A search over the pressure for a desired lattice parameter a in Co6WMo (P-6m2)

For Co6WMo (P-6m2), the pressure is to be found at which the lattice parameter a equals 5.070 Å within 0.006 Å. To this end, a series of calculations is performed in UPET 0.3.1 with PET-OMat-S. Runs were possible at 0, 5, 10, 15 and 20 GPa only, and the discussion below is confined to these settings.

The search begins at 20 GPa, where the result is 4.994 Å. At 10 GPa, the calculation gives 5.044 Å. This setting was selected because the preceding value was too low and because pressure usually shortens the lattice parameters. A straight line through the last two results reaches the target at about 4.8 GPa. The nearest available setting is 5 GPa, which gives 5.072 Å. As this value is within the tolerance of the target, the search is concluded, having required three runs in total.